**Finding the biaxial strain in the (0001) plane that gives TaN (WC type) a chosen volume per atom**

Calculations with PBEsol, run in the unnamed code, can tell us at which biaxial strain in the (0001) plane the volume per atom of TaN (WC type) comes to 10.68 Å³, within a tolerance of 0.02 Å³. Only the following settings can be computed: -0.5, 0, +0.5 and +1 %.

At +1 %, the starting point, the result is 10.80 Å³. It is known that stretching a crystal usually gives it more volume. Because the result obtained so far is too high, the next run uses +0.5 %, and it yields 10.71 Å³.

That was a move in the right direction, though it fell short. Going further, to 0 %, gives 10.63 Å³. Two adjacent settings, 0 % and +0.5 %, produce results on opposite sides of 10.68 Å³, but both are too far from it to count. The search therefore finds no suitable setting. The closest result belongs to +0.5 %, at 10.71 Å³, and linear interpolation between the two puts the target near +0.31 %.